We have 12 crystals of space group C2/c and want one with a formation energy of -2.9106 eV/atom, give or take 0.1000 eV/atom. Each candidate gets its own MACE-MPA-0 calculation in MACE 0.3.16.

The following table collects the mean nearest-neighbour distance of each candidate, as known from earlier calculations.

| candidate | mean nearest-neighbour distance (Å) |
|---|---|
| Ag2PbO2 | 2.1585 |
| TaBiO4 | 2.0029 |
| Zr2HfO | 2.2602 |
| TiNbVN3 | 2.0800 |
| Cr2Cl5 | 2.3762 |
| NaGaSi2O6 | 1.7410 |
| LaNbO4 | 1.9958 |
| SiO2 | 1.6203 |
| Co2NiSi6 | 2.3231 |
| ZrTi2N3 | 2.1350 |
| Mg3ZnO4 | 2.1243 |
| PtAs2 | 2.4522 |

Earlier results for crystals of space group C2/c show that those with a larger mean nearest-neighbour distance mostly have a higher formation energy as well. This trend guides the choice of candidates.

For PtAs2, the first candidate, the calculation returns -0.3340 eV/atom.

That is too high, so we pick a crystal with a smaller mean nearest-neighbour distance: NaGaSi2O6, with 1.7410 Å. It gives -2.6048 eV/atom.

A straight line through the last two results puts the target at a mean nearest-neighbour distance of about 1.6452 Å. Of the remaining candidates, SiO2 comes nearest with 1.6203 Å, and it gives -2.9793 eV/atom.

This is the crystal the search is after, found after three runs.